In this example we had 9 crystals that contain lead and wanted to find one with a minimum direct gap of 2.1 eV, within 0.1 eV. We calculated the minimum direct gap with r2SCAN in VASP, one candidate at a time.

We began by looking up the formation energy of each candidate, which earlier calculations had already provided. These values are collected here.

```
candidate   structure  formation energy (eV/atom)
BaTi3Pb2O9       Cmmm                      -2.858
PbSe         P6_3/mmc                      -0.563
Hg2Pb3S5         C2/m                      -0.409
HgPb5S6         P-6m2                      -0.467
SnPb4TeS4         R3m                      -0.577
Al2SnPbO6       I-42m                      -2.239
Sr2HfPbO6        Pmm2                      -2.778
SrTi2PbO6       Fm-3m                      -3.031
HfTi2Pb3O9       Pmm2                      -2.668
```

Our choice was guided by earlier results for crystals that contain lead. In those, a higher formation energy had mostly come with a smaller minimum direct gap. As the first candidate we took Hg2Pb3S5. The result was 0.8 eV. We were below the target. Following the rule of thumb, we tried Sr2HfPbO6, whose formation energy of -2.778 eV/atom is lower. The result was 1.8 eV. The last value was too low, so we looked for a lower formation energy. With -3.031 eV/atom, SrTi2PbO6 fit, and it gave 2.3 eV. We drew a straight line through the last two results. It reached the target at a formation energy of about -2.930 eV/atom, so we took BaTi3Pb2O9, the closest remaining candidate at -2.858 eV/atom. It gave 2.2 eV. This was the crystal we had been looking for, so the search stopped here.